Our target is a longitudinal speed of sound of 7.27 km/s, within 0.10 km/s, among 11 crystals that contain carbon. The longitudinal speed of sound is calculated one crystal at a time with PET-MAD-S 1.6 in UPET.

Each candidate's mean atomic mass is known in advance, and the table lists it.

```
candidate,structure,mean atomic mass (u)
HfTa2C3,Immm,96.07
Hf2Ti6CN3,C2/m,58.18
Nb4Al2CN,P-3m1,56.45
Hf3Nb5C7N,Amm2,68.63
Si2GeSnC2,P3m1,45.26
Zr4SiC3,P6_3/mmc,53.63
HfC,rock salt,95.25
NbMoCN,P3m1,53.72
GeSn14C,F-43m,109.16
Si5C7,P1,18.71
ZrWC,P3m1,95.69
```

Earlier results give a guide for crystals that contain carbon: when the mean atomic mass is higher, the longitudinal speed of sound is mostly lower. The first candidate is GeSn14C, and its longitudinal speed of sound comes out as 3.50 km/s. That is too low, so next we take a crystal with a lower mean atomic mass: Zr4SiC3, whose mean atomic mass is 53.63 u. It gives 7.20 km/s. This is the crystal we were looking for, found after two runs.